The aim is the share of Na replaced by Mg that brings the density of Na (hcp) to 1.673 g/cm³, within 0.040 g/cm³. Calculations with r2SCAN in VASP 6.6.1 answer this. Runs exist for 0, 16.7, 66.7, 83.3 and 100 % and for no other setting.

A first run at 100 % gives 1.802 g/cm³. The first run, at the limit of the available settings, gave too high a value. Only the settings on one side are left, and 83.3 % is tried next: 1.676 g/cm³. The result matches the target of 1.673 g/cm³ within tolerance, and no further runs are needed.